## Finding the biaxial strain in the (0001) plane that gives TaNbC (P3m1) a target mean nearest-neighbour distance

At which biaxial strain in the (0001) plane does the mean nearest-neighbour distance of TaNbC (P3m1) come to 2.1654 Å, within 0.0010 Å? To answer this, PBEsol calculations are run in GPAW at several settings. The set of settings for which runs can be carried out is fixed to -1.5, -0.75, 0, +0.75 and +1.5 %.

The first run, at 0 %, gives 2.1785 Å.

The current result is too high. Since stretching a crystal usually moves its atoms apart, the next setting is chosen on the side that corrects this, which is -0.75 %. It gives 2.1719 Å.

The last two results define a straight line that reaches the target at about -1.49 %. Since the closest setting available is -1.5 %, the next run uses it and gives 2.1655 Å.

This result is within the tolerance, so the search ends here.